We search 11 crystals of 5 elements for a band gap of 2.192 eV, within 0.100 eV, calculating one candidate after another with WC in SIESTA 5.4.2. Earlier calculations provide the mean nearest-neighbour distance for every candidate, listed in the following table.

<table>
<tr><th>candidate</th><th>mean nearest-neighbour distance (Å)</th></tr>
<tr><td>SrZrHfPbO6 (F-43m)</td><td>2.23</td></tr>
<tr><td>Al2GaInTe3Se (Immm)</td><td>2.84</td></tr>
<tr><td>TaGePbBiO6 (F-43m)</td><td>2.20</td></tr>
<tr><td>MgZn2CdTe3Se (Pm)</td><td>2.61</td></tr>
<tr><td>Ta4Nb2AsPC4 (Cm)</td><td>2.20</td></tr>
<tr><td>BaSrZrTiO6 (Pmmm)</td><td>2.16</td></tr>
<tr><td>Zn4Si2GeSnN8 (P1)</td><td>1.86</td></tr>
<tr><td>GaIn5SbAs4P (Cm)</td><td>2.59</td></tr>
<tr><td>Al2Ga3InAs5N (Cm)</td><td>2.32</td></tr>
<tr><td>BaSrTiSnO6 (F-43m)</td><td>2.15</td></tr>
<tr><td>KCaCO3F (P-6m2)</td><td>1.77</td></tr>
</table>

Earlier results for crystals of 5 elements show that those with a larger mean nearest-neighbour distance mostly have a smaller band gap. We use this to choose the next candidate.

We start with Ta4Nb2AsPC4: 0.000 eV.

The result falls short, so we pick KCaCO3F, whose mean nearest-neighbour distance is smaller at 1.77 Å. We get 4.635 eV.

That is too high, so the next pick has a larger mean nearest-neighbour distance: BaSrZrTiO6, at 2.16 Å. It gives 2.238 eV.

This is the crystal we were after, found after three runs.